Tuning the mean nearest-neighbour distance of Ga4In4Se7S (P3m1) by biaxial strain in the (0001) plane

We run VASP with r2SCAN+D3(BJ) at several values of the biaxial strain in the (0001) plane until the mean nearest-neighbour distance of Ga4In4Se7S (P3m1) lies within 0.001 Å of 2.524 Å. Runs are possible only at -1.5, -0.75, 0, +0.75 and +1.5 %, and the search therefore stays within this set.

At 0 %, the first calculation yields 2.529 Å.
The current value is too high. Since stretching a crystal usually moves its atoms apart, the search moves to -1.5 %, which gives 2.518 Å.
The last two runs define a line that meets the target at roughly -0.68 %. We take the nearest setting, -0.75 %, and get 2.523 Å.
This is close enough to the target of 2.524 Å, and the protocol ends after three runs.